Among 9 crystals of three elements, the goal is an effective electron mass of 0.156 mₑ, within 0.020 mₑ. Candidates are calculated individually with WC using ABINIT 10.8.3. For the structures themselves, a relaxation with PBE was done first, and these calculations start from it.

The table below lists the minimum direct gap of each candidate, as known from earlier calculations.

| candidate | minimum direct gap (eV) |
|---|---|
| HfSnO4 (P-42_1m) | 2.27 |
| BaTiO3 (Amm2) | 2.76 |
| HfGeO4 (P-4m2) | 0.90 |
| SrTiO3 (Amm2) | 2.47 |
| TiSiO4 (Cmmm) | 1.05 |
| GeSnO4 (P-42_1m) | 0.58 |
| ZrSO (half-Heusler) | 1.50 |
| ScAlAs2 (P3m1) | 1.60 |
| CaTiO3 (Amm2) | 2.93 |

To choose the next candidate, it helps that for crystals of three elements a larger minimum direct gap has mostly gone with a larger effective electron mass in earlier results. First up is HfGeO4, and its effective electron mass is 0.230 mₑ. This is too high. Going to a smaller minimum direct gap leads to GeSnO4, at 0.58 eV, which gives 0.165 mₑ. That is within tolerance, so this crystal is the answer to the search.